The question is which of 8 crystals of four elements reaches a volume per atom of 22.5 Å³, to within 0.6 Å³. Each candidate is calculated separately with PBE, using VASP 6.6.1.

The following table shows each candidate with its known mean atomic mass.

```
candidate             mean atomic mass (u)
Al3GaSb2As2 (Fmm2)                   68.00
Zr4Cr4Si5P2 (I4/mmm)                 51.68
Lu2CoNi2B6 (Cmmm)                    53.74
Cd2HgSe2S (P3m1)                    102.57
Zr2HfSiO8 (Amm2)                     43.08
Sc4AlInN6 (C2/m)                     33.81
Al4NiCu2Pt (Pmm2)                    61.10
Sc2Ga3InN6 (P3m1)                    41.50
```

For crystals of four elements, earlier results give a useful rule: when the mean atomic mass is higher, the volume per atom is mostly larger too. The choice below follows this rule.

The first calculation is for Sc4AlInN6 and gives 11.3 Å³. To raise the result, we choose a higher mean atomic mass. The candidate Al4NiCu2Pt (61.10 u) gives 13.4 Å³. The result is below the target. The next choice is a crystal with a higher mean atomic mass: Cd2HgSe2S, at 102.57 u. It gives 28.9 Å³. The result is above the target. The next choice is a crystal with a lower mean atomic mass: Al3GaSb2As2, at 68.00 u. It gives 26.8 Å³. The search ends here without a match. From the results so far and the rule that guided the search, the wanted crystal should have a mean atomic mass between 61.10 u and 68.00 u. None of the untried candidates falls in that range. The closest result was that of Al3GaSb2As2, at 26.8 Å³.